The longitudinal speed of sound is to be calculated, candidate by candidate, for 13 crystals of space group R3c until one matches 2.31 km/s within 0.20 km/s. All runs use PET-OMat-S in UPET 0.3.1. The mean atomic mass of each candidate is already known and listed below.

```json
[
  {"candidate": "MnGeO3", "mean atomic mass (u)": 35.11},
  {"candidate": "ZrMnO3", "mean atomic mass (u)": 38.83},
  {"candidate": "CrRuO3", "mean atomic mass (u)": 40.21},
  {"candidate": "Ag3BiS3", "mean atomic mass (u)": 89.82},
  {"candidate": "LiNbO3", "mean atomic mass (u)": 29.57},
  {"candidate": "RuBiO3", "mean atomic mass (u)": 71.61},
  {"candidate": "Au3PS3", "mean atomic mass (u)": 102.58},
  {"candidate": "MnSnO3", "mean atomic mass (u)": 44.33},
  {"candidate": "CrCoO3", "mean atomic mass (u)": 31.79},
  {"candidate": "Cu3PS3", "mean atomic mass (u)": 45.40},
  {"candidate": "MnPtO3", "mean atomic mass (u)": 59.60},
  {"candidate": "TiAlO3", "mean atomic mass (u)": 24.57},
  {"candidate": "AlInS3", "mean atomic mass (u)": 47.60}
]
```

The choice of the next candidate follows a trend seen in earlier results for crystals of space group R3c: a higher mean atomic mass mostly accompanies a lower longitudinal speed of sound.

We start with AlInS3, which gives 5.63 km/s. The value is too high. Next comes Ag3BiS3, with a higher mean atomic mass of 89.82 u, giving 2.26 km/s. This crystal meets the target of 2.31 km/s within the tolerance, so the search stops here.